# Finding a target minimum direct gap among crystals that contain nitrogen

Goal: pick, from 14 crystals that contain nitrogen, a crystal with a minimum direct gap of 6.9 eV within 0.2 eV. The minimum direct gap comes from HSE06@PBE runs in GPAW, one candidate at a time. A prior PBEsol relaxation fixes the structures used here.

The following table gives the mean atomic mass of every candidate.

```
candidate          mean atomic mass (u)
MgSnN2 (Pna2_1)                    42.8
In4N3Cl3 (Cm)                      60.8
NaTaN2 (R-3m)                      58.0
Mg4Zr2SiGeN8 (P1)                  30.8
Al3P2N (Cmc2_1)                    26.2
SiGeN2O (Cm)                       28.9
AlB3N4 (P3m1)                      14.4
BaSrNCl (R3m)                      68.6
Ga3InN4 (Pmn2_1)                   47.5
AlB5N6 (R3)                        13.8
CaSbCN (R3m)                       47.0
GaInBN3 (Cm)                       39.6
BaSr3Si4N8 (Cm)                    39.0
Ge3N2O3 (Cmc2_1)                   36.7
```

The choice draws on earlier results for crystals that contain nitrogen: where the mean atomic mass is higher, the minimum direct gap is mostly smaller.

First, AlB3N4 yields 6.5 eV. Too low. The next choice is AlB5N6, with a lower mean atomic mass of 13.8 u, and it returns 7.0 eV. The result lies within the tolerance, so this is the crystal we look for, found after two runs.